Target mean nearest-neighbour distance of Ta2SiGe4Pb (P-42m): scan over biaxial strain in the (001) plane

The aim was to find the biaxial strain in the (001) plane at which the mean nearest-neighbour distance of Ta2SiGe4Pb (P-42m) reached 2.525 Å, within 0.001 Å. This was answered with PBE calculations in the unnamed plane-wave code. Only the settings -2, -1, 0, +1 and +2 % were available for the runs.

The run at 0 % came first and gave 2.519 Å.

With the value so far too low, the search moved to the side indicated by the physics, because stretching a crystal usually moves its atoms apart. The run at +2 % gave 2.531 Å.

From the last two runs, a linear estimate pointed to about +1.0 %. At +1 %, the nearest setting available, the result was 2.525 Å.

This was within the tolerance, and the search ended after three runs.